Our task is to find, among 15 films with (11-20) faces that contain selenium, a crystal whose electron affinity is 4.115 eV, within 0.040 eV. Each candidate is calculated in turn with LDA, using CP2K. The atomic positions and cell shapes come from an earlier relaxation with PBEsol.

Below is the band gap of each candidate, taken from earlier calculations.

```
candidate,crystal structure,film,band gap (eV)
Hg5Se2S3(11-20),R3m,6.4 Å,1.059
ZnHg4Te4Se(11-20),R3m,4.5 Å,1.546
Zn4CdSe5(11-20),R3m,4.0 Å,2.285
Pb5TeSeS3(11-20),R3m,8.6 Å,1.046
MnCdSeS(11-20),R3m,3.8 Å,0.419
Zn3Cd2SeS4(11-20),R3m,5.9 Å,1.885
Zn2SeS(11-20),R3m,5.8 Å,2.071
MgCdSeS(11-20),R3m,6.2 Å,2.056
MnZnSe2(11-20),P3m1,6.1 Å,0.422
Pb5Se2S3(11-20),R-3m,8.5 Å,1.029
Sc2SeSO(11-20),P6_3mc,3.6 Å,1.829
GeSn2Te2Se(11-20),P3m1,4.3 Å,0.777
MgZnSe2(11-20),R3m,12.2 Å,1.948
ZnCd3Se4(11-20),P3m1,10.5 Å,1.384
Zn3Cd2Se2S3(11-20),R3m,4.0 Å,2.468
```

For films with (11-20) faces that contain selenium, earlier results suggest that band gap and electron affinity mostly move in opposite directions. A candidate with a larger band gap is therefore likely to have a smaller electron affinity, and we choose accordingly. Starting with ZnHg4Te4Se(11-20), we obtain 3.742 eV. The value lies below the target. Moving to a smaller band gap, we calculate GeSn2Te2Se(11-20), whose band gap is 0.777 eV, and get 4.110 eV. The search is finished, since this crystal comes close enough to 4.115 eV. It took two runs.